Goal: among 10 crystals that contain silicon, find one whose mean nearest-neighbour distance is 1.647 Å within 0.030 Å. Method: Tersoff calculations in LAMMPS, one candidate after another. Below, the candidates are listed together with their mean atomic mass, which is known beforehand.

```
candidate    structure  mean atomic mass (u)
SiGe              Ama2                  50.4
SiC2             P-3m1                  17.4
SiGe5             Imm2                  65.2
SiGe7             P3m1                  67.1
Si5Ge               Pm                  35.5
SiGe       zinc blende                  50.4
Si9Ge              R3m                  32.5
SiO2               I-4                  20.0
SiGe                R3                  50.4
SiGe3           Pmn2_1                  61.5
```

To decide which candidate to try, we use what is known about crystals that contain silicon. Earlier results show that those with a higher mean atomic mass mostly have a larger mean nearest-neighbour distance. The first calculation is for SiGe (Ama2) and gives 2.379 Å. The value exceeds the target, so a crystal with a lower mean atomic mass comes next. For SiC2, with 17.4 u, the result is 1.651 Å. This result is within the tolerance, so this is the crystal being sought.